## Finding the biaxial strain in the (001) plane that gives ZrO2 (P4_2/nmc) a target band gap

Target: a band gap of 5.26 eV for ZrO2 (P4_2/nmc), within 0.05 eV. The setting varied is biaxial strain in the (001) plane, and each run is carried out with G0W0@PBEsol in VASP. The crystal structures were relaxed beforehand with PBE. Calculations can be carried out only at -3, -1.5, 0, +1.5 and +3 %, so any answer is restricted to these settings.

The first run, at −3 %, gives 5.91 eV.

The first run used a setting at the end of the available range, and its result was too high. Only settings on one side therefore remain, and the next to try is −1.5 %, which gives 5.79 eV.

The last step went the right way but not far enough, so the next run is at 0 %. It gives 5.61 eV.

A straight line through the last two runs reaches the target at about +2.9 %. The nearest available setting is +3 %, which gives 4.94 eV.

A linear estimate from the last two results puts the target at roughly +1.6 %, so the next run is at +1.5 %. It gives 5.27 eV.

The result is close enough to 5.26 eV, and the search stops here after five runs.